The search covers 12 potassium vacancies, looking for a defect formation energy of 6.532 eV within 0.200 eV, and each candidate is calculated individually with PBEsol in GPAW 26.7.0.

For each candidate, the outward shift of the neighbours is known from previous calculations and is shown below.

```
candidate	crystal structure	defect	mean outward shift of neighbours (Å)
K3ZnH5	I4/mcm	K vacancy (10-fold site), cell of 35 atoms	0.2
K2NiF4	I4/mmm	K vacancy, cell of 27 atoms	0.1
CsK3IBr3	Pm-3m	K vacancy, cell of 31 atoms	0.2
K2GeF6	P-3m1	K vacancy, cell of 26 atoms	0.0
KGa3	I-4m2	K vacancy (16-fold site), cell of 23 atoms	-0.1
KSnP	P6_3mc	K vacancy, cell of 23 atoms	0.0
K4NaCl5	I4/m	K vacancy, cell of 29 atoms	0.1
KZn4As3	P4/mmm	K vacancy, cell of 31 atoms	0.0
K2AlF5	P4/mmm	K vacancy, cell of 31 atoms	0.1
K2PtF6	P-3m1	K vacancy, cell of 26 atoms	0.1
K4ZnAs2	R-3m	K vacancy (10-fold site), cell of 27 atoms	-0.1
KAlF4	P4/mbm	K vacancy, cell of 23 atoms	0.3
```

The choice of candidates is guided by earlier results for potassium vacancies, in which a larger outward shift of the neighbours has mostly gone together with a higher defect formation energy.

The K vacancy in KZn4As3 was calculated first and gives a defect formation energy of 1.901 eV. The result is too low, so a crystal whose outward shift of the neighbours is larger comes next. That is the K vacancy in KAlF4 (0.3 Å), which gives 6.516 eV. This is the crystal we were looking for, so the search stops here.